The aim here is to find the pressure at which HgPSe2 (R-3m) has a volume per atom of 21.77 Å³, within 0.03 Å³, using PBE calculations in CP2K. Only the settings 0, 0.5, 1 and 1.5 GPa are available for runs in this workflow.

We start at 0 GPa, which gives 22.34 Å³. Because pressure lowers the volume per atom and the current value is too high, the workflow selects 0.5 GPa as the next setting. It returns 22.15 Å³. A straight line through the last two runs reaches the target at about 1.50 GPa. The nearest available setting is 1.5 GPa, which gives 21.79 Å³. That is within the tolerance of the target value, and no further runs are needed.